**Crystal selection by electron affinity among films with (100) faces that contain arsenic**

Target: electron affinity of 3.732 eV, tolerance 0.030 eV. Candidates: 14 films with (100) faces that contain arsenic. Method: PBE. Program: VASP 6.6.1. Calculations are made one candidate at a time. Structural relaxation was performed separately, with PBEsol. Table: band gap of each candidate, taken from earlier calculations.

| candidate | crystal structure | film | band gap (eV) |
|---|---|---|---|
| Al5As2P3(100) | Imm2 | 5.9 Å | 0.30 |
| CuAsS(100) | Pnma | 11.3 Å | 0.19 |
| In2BAsP2(100) | I-4m2 | 3.8 Å | 0.27 |
| Al6SbAs2P3(100) | C2 | 12.0 Å | 0.86 |
| Al4GaAs5(100) | Imm2 | 8.0 Å | 1.13 |
| Al2GaAs3(100) | I-4m2 | 4.0 Å | 1.76 |
| AlGa2SbAs2(100) | Pmn2_1 | 8.2 Å | 0.87 |
| In3As2P(100) | Imm2 | 8.5 Å | 1.02 |
| In3SbAs2(100) | I-4m2 | 8.9 Å | 0.69 |
| AlGa2Sb2As(100) | Imm2 | 8.5 Å | 0.51 |
| GaIn2Sb2As(100) | Imm2 | 8.8 Å | 0.78 |
| GaIn2As3(100) | I-4m2 | 6.3 Å | 0.26 |
| Zr4As4C(100) | I4/mmm | 9.3 Å | 0.30 |
| AlGa4As3P2(100) | I-4m2 | 3.9 Å | 1.64 |

In earlier results for films with (100) faces that contain arsenic, crystals with a larger band gap mostly had a smaller electron affinity, and this is used to direct the search.

1. For Al4GaAs5(100), the first crystal calculated, the electron affinity comes out as 4.145 eV.
2. To lower the result, AlGa4As3P2(100) is chosen, whose band gap is larger (1.64 eV). Its value is 3.721 eV.

This is the crystal that was looked for. No further candidates are examined.